This search concerns AlInAsP (Pmm2). We want the biaxial strain in the (001) plane at which its maximum zone-centre phonon frequency without LO shift is 421.2 cm⁻¹, within 2.0 cm⁻¹. All runs use PBEsol in VASP 6.6.1. The available settings are -4.5, -3, -1.5 and 0 %. No other values can be used.

The first run is at 0 %. It gives 398.9 cm⁻¹. The first run used the setting at one end of the range, and its value is too low. Only settings on one side are left. The next run uses -1.5 %. It gives 407.7 cm⁻¹. A straight line through the last two runs reaches the target at about -3.8 %. The nearest available setting is -4.5 %. It gives 424.1 cm⁻¹. The target lies between the results at -4.5 % and -1.5 %. So we try -3 %, which lies between them. The result is 416.4 cm⁻¹. The target 421.2 cm⁻¹ lies between the results for -4.5 % and -3 %. These two settings are neighbours. Neither result is within the tolerance. The closest is -4.5 %, with 424.1 cm⁻¹. A straight line between the two results reaches the target at about -3.9 %.

The table below lists all runs in the order in which they were made.

```
strain (%)  max. phonon at Γ, no LO shift (cm⁻¹)
0                                          398.9
-1.5                                       407.7
-4.5                                       424.1
-3                                         416.4
```